### Finding the share of Sr replaced by Ca that gives Sr (fcc) a chosen density of states near the Fermi level

Calculations with PBE in VASP 6.6.1 determine the share of Sr replaced by Ca that brings the density of states near the Fermi level of Sr (fcc) to 1.21 states/eV per atom within 0.01 states/eV per atom. Only the settings 37.5, 62.5, 75 and 100 % are available for runs.

The first run, at 62.5 %, gives 1.23 states/eV per atom.

The result is too high, but a single run does not give the direction. At 75 %: 1.21 states/eV per atom.

The search is complete after two runs, as this result lies within tolerance.